Searching crystals of space group P4/mbm for a target transverse speed of sound

We are looking for a crystal among 9 crystals of space group P4/mbm whose transverse speed of sound is 1.10 km/s, give or take 0.10 km/s. Each candidate is calculated separately with PET-MAD-S 1.6 in UPET. The table below lists the mean nearest-neighbour distance of each candidate, taken from earlier calculations.

| candidate | mean nearest-neighbour distance (Å) |
|---|---|
| Cs2IF | 3.16 |
| LuB2C2 | 1.73 |
| CsPbI3 | 3.35 |
| Na3SiH7 | 1.88 |
| Th3Al2 | 3.00 |
| LaB2C2 | 1.80 |
| KCaI3 | 3.23 |
| TiTa2Si2 | 2.50 |
| Rb3SiH7 | 2.06 |

For crystals of space group P4/mbm, earlier results suggest that the mean nearest-neighbour distance and the transverse speed of sound move in opposite directions: a larger mean nearest-neighbour distance mostly means a lower transverse speed of sound. The choice of candidate follows this rule.

We start with TiTa2Si2, which gives 3.55 km/s.

Too high. We pick KCaI3, whose mean nearest-neighbour distance is larger at 3.23 Å, and obtain 1.49 km/s.

That is too high, so we move to a crystal with a larger mean nearest-neighbour distance: CsPbI3, at 3.35 Å. It gives 1.16 km/s.

This is the one we were looking for, found after three runs.